# Selecting from films with (11-20) faces by electron affinity

The task is to find, among 9 films with (11-20) faces, a crystal whose electron affinity is 4.244 eV, to within 0.080 eV. Each candidate is calculated in turn with LDA in Quantum ESPRESSO.

For each candidate, the band gap is known from earlier calculations:

```
candidate,crystal structure,film,band gap (eV)
ScAlO3(11-20),R3c,5.0 Å,4.01
ScAlCu2O4(11-20),P-3m1,6.0 Å,1.81
ZnSiAsP(11-20),R3m,7.7 Å,0.49
GaInAsN(11-20),R3m,5.6 Å,0.23
Al3BAs4(11-20),R3m,9.6 Å,0.48
MgZnO2(11-20),R3m,4.8 Å,2.04
Al2SbAs(11-20),R3m,10.4 Å,0.46
Ga2In2As3P(11-20),R3m,6.1 Å,0.26
Ga3SbP2(11-20),P3m1,7.9 Å,0.78
```

Among films with (11-20) faces, earlier results show a general pattern: where the band gap is larger, the electron affinity is mostly smaller. This helps guide the search.

We begin with Al3BAs4(11-20). Its electron affinity comes out as 4.725 eV. Too high. Ga3SbP2(11-20), with a larger band gap of 0.78 eV, comes next. It yields 4.342 eV. This is too high, so a crystal with a larger band gap comes next: ScAlCu2O4(11-20), with 1.81 eV. It gives 2.845 eV. After three runs, it is worth taking stock. The rule behind the search, together with the values computed so far, places the wanted band gap between 0.78 eV and 1.81 eV. None of the candidates left to try has a value in that interval, so the search stops at this point. Of the crystals computed, Ga3SbP2(11-20) came closest, at 4.342 eV.